The question is at what share of Se replaced by S the mean nearest-neighbour distance of TaNbTe2Se2 (single layer) equals 2.6692 Å, give or take 0.0050 Å. Each run is a PBE calculation in VASP. The choice is limited to 0, 25, 50, 75 and 100 %. Settings in between can't be run.

A first run at 75 % comes out at 2.5812 Å. That is too low. One run alone does not tell which way to go, so the next is at 100 %. It gives 2.5728 Å. That moved the wrong way. We switch to the other side and try 50 %, which gives 2.5908 Å. The direction is right but the step was too short. Going further, to 25 %, gives 2.6167 Å. That step went the right way but not far enough, so the next run is further on, at 0 %. It gives 2.6670 Å. Close enough to the target of 2.6692 Å. The search ends after five runs.

Here are the runs from this text, listed in order.

```json
[
  {"share replaced (%)": 75, "mean nearest-neighbour distance (Å)": 2.5812},
  {"share replaced (%)": 100, "mean nearest-neighbour distance (Å)": 2.5728},
  {"share replaced (%)": 50, "mean nearest-neighbour distance (Å)": 2.5908},
  {"share replaced (%)": 25, "mean nearest-neighbour distance (Å)": 2.6167},
  {"share replaced (%)": 0, "mean nearest-neighbour distance (Å)": 2.6670}
]
```